Aim: find the share of P replaced by As at which B2PN (P3m1) has a maximum zone-centre vibration frequency of 938 cm⁻¹, within 3 cm⁻¹, using GFN1-xTB in tblite. Runs are possible only at 0, 33.3, 66.7 and 100 %.

At 33.3 %, the first run gives 956 cm⁻¹.
The result is too high. To find the direction, a second run is made at 100 %, which gives 918 cm⁻¹.
A straight line through the two latest runs hits the target at about 65 %. At 66.7 %, the nearest available setting, the result is 938 cm⁻¹.
This meets the target of 938 cm⁻¹ within tolerance, and no further runs are needed.